At what pressure does the lattice parameter c of Y3AlO6 (R3) reach 14.36 Å, within 0.03 Å? We answer this with MACE-MPA-0 calculations in MACE 0.3.16. Calculations can only be run at the following settings: 0, 3, 6, 9 and 12 GPa.

We started at 0 GPa, which gives 14.50 Å. So far the result is too high, and pressure usually shortens the lattice parameters. That points to 6 GPa, which gives 14.19 Å.

From the last two runs, a linear estimate gives roughly 2.7 GPa. The run at 3 GPa, the closest available, yields 14.34 Å. That is within the tolerance of the target, so the search stops here.